**Target minimum direct gap of GaAlN2 (P3m1) via control of biaxial strain in the (0001) plane**

Objective: find the biaxial strain in the (0001) plane at which the minimum direct gap of GaAlN2 (P3m1) reaches 2.70 eV within 0.02 eV. Each run is an RPBE calculation in VASP. Runs are available only at the following settings: -2.4, -1.2, 0, +1.2 and +2.4 %.

Run 1, at 0 %: 2.61 eV. The value is too low, and the direction of change is not yet known. A second run at +2.4 % gives 2.33 eV.

Assuming a linear dependence between the last two runs gives -0.8 %. The closest setting available, -1.2 %, yields 2.67 eV. The change was in the right direction but too small. Continuing to -2.4 % gives 2.71 eV. This value lies within the tolerance around the target of 2.70 eV, so the search stops here.